Goal: find the share of Ga replaced by Al at which the shear modulus of GaCuO2 (R-3m) reaches 60.8 GPa, within 1.0 GPa. We run PBEsol calculations in VASP. The setup allows runs at 0, 33.3, 66.7 and 100 % and at no other settings.

We start at 100 % and get 82.6 GPa. The first run sits at an end of the available settings and comes out too high. That leaves settings on one side only. Next is 66.7 %, which gives 74.8 GPa. Drawing a straight line through the last two points puts the target near 7 %. At 0 %, the nearest option, we obtain 61.4 GPa. The value is close enough to 60.8 GPa, so the search closes after three runs.